# Finding the biaxial strain in the (001) plane that gives NiPdGe2 (P2_1/c) the wanted mean nearest-neighbour distance

Let's find which biaxial strain in the (001) plane brings the mean nearest-neighbour distance of NiPdGe2 (P2_1/c) to 2.4599 Å, within 0.0020 Å. The calculations use PBE in VASP. Runs exist for -1.5, 0, +1.5 and +3 %. Those are the only settings we can pick from.

The first run, at 0 %, gives 2.4349 Å. The value so far is too low. We know that stretching a crystal usually moves its atoms apart, so the next setting should lie on the side that corrects this. That points to +3 %, which gives 2.4593 Å. That is within the tolerance, so the search ends here, after two runs.